Finding a crystal with a set minimum direct gap among crystals of three elements

Candidates: 13 crystals of three elements. Target minimum direct gap: 3.5 eV, within 0.1 eV. Method: PBEsol in Quantum ESPRESSO, one candidate at a time. Each candidate has a formation energy from earlier calculations. These are listed below.

```
candidate  structure  formation energy (eV/atom)
BiSeCl          Pnma                      -0.668
AlGa3P4        I-42m                      -0.448
ScGa2N3           Cm                      -0.957
Sr3P2O8         R-3m                      -3.008
Al5As2P3       I-4m2                      -0.515
LiAu7O4         C2/m                      -0.129
Pb5Se2S3        R-3m                      -0.553
TaAlO4          Pbcn                      -3.007
NaCu3S2         C2/m                      -0.437
Al5As3P2        Imm2                      -0.489
Zn3Te2Se        Imm2                      -0.470
La3ScO6         P3m1                      -3.420
Zn4CdS5          R3m                      -0.765
```

Among crystals of three elements, a higher formation energy mostly goes with a smaller minimum direct gap. Earlier results show this. The choice of candidate follows it.

1. The first candidate is Zn4CdS5. Its minimum direct gap comes out at 1.5 eV.
2. Too low. TaAlO4, with a lower formation energy of -3.007 eV/atom, comes next. It yields 3.4 eV.

This is the crystal sought. The search ends after two runs.